## Picking one of the crystals of space group P3m1 by its minimum direct gap

This section searches 10 crystals of space group P3m1 for one with a minimum direct gap of 1.92 eV. A deviation of 0.10 eV is allowed. Each candidate is calculated separately with PBEsol in Quantum ESPRESSO 7.5. These calculations start from structures that had already been relaxed with PBE. Each candidate has a known mean atomic mass. These values are given below.

```
candidate,mean atomic mass (u)
Al2GaP3,36.10
Sc2Al3BN6,22.14
Si4GeC5,24.50
HfSi4C5,35.09
SiC2,17.37
BaSrSnPbO6,64.69
Al2GaN3,27.62
Al3In2BN6,33.79
Al4Sb3As,68.52
Al3Sb2As,66.56
```

Earlier results for crystals of space group P3m1 show a trend. Those with a higher mean atomic mass mostly have a smaller minimum direct gap. We use this to guide the choice. For the first run, I chose Al2GaN3. Its calculated minimum direct gap is 2.79 eV. This is too high. The next choice is Al2GaP3, which has a higher mean atomic mass of 36.10 u. Its result is 1.90 eV. This crystal meets the target. No further candidates need to be checked.